Selecting from crystals of space group I4/mmm by maximum zone-centre phonon frequency without LO shift

The question here is which of the 11 crystals of space group I4/mmm comes to a maximum zone-centre phonon frequency without LO shift of 652.09 cm⁻¹, to within 20.00 cm⁻¹. Calculations are done one candidate at a time, with MACE-MPA-0 in MACE 0.3.16. The candidates and their mean nearest-neighbour distances, as obtained in earlier calculations, are as follows:

| candidate | mean nearest-neighbour distance (Å) |
|---|---|
| TiGe2O6 | 2.083 |
| ZrTa2N3 | 2.209 |
| Na5Sr2As3 | 3.113 |
| Sc2SeO2 | 2.289 |
| CsMn2B2 | 2.342 |
| InCd2PO2 | 2.333 |
| Pd2BC2 | 1.699 |
| BaCu2O2 | 2.369 |
| Co4Ni3 | 2.477 |
| Mg4MnO5 | 2.139 |
| TiTa2RuPb4O12 | 2.130 |

Earlier work on crystals of space group I4/mmm suggests that their mean nearest-neighbour distances and maximum zone-centre phonon frequencies without LO shift mostly move in opposite directions, a larger mean nearest-neighbour distance going with a lower maximum zone-centre phonon frequency without LO shift. That guided the selection here.

The search begins with Co4Ni3, whose maximum zone-centre phonon frequency without LO shift comes out at 251.43 cm⁻¹. Too low. Moving to a smaller mean nearest-neighbour distance, the search takes TiGe2O6, at 2.083 Å, which returns 625.21 cm⁻¹. To bring the value up, a candidate with a smaller mean nearest-neighbour distance is needed. Pd2BC2, whose mean nearest-neighbour distance is 1.699 Å, gives 1330.39 cm⁻¹. The search was closed at this point. Its rule, together with the values found so far, narrows the mean nearest-neighbour distance of the crystal sought to between 1.699 Å and 2.083 Å. None of the candidates still untried lies within that range, and the closest result remains TiGe2O6's, at 625.21 cm⁻¹.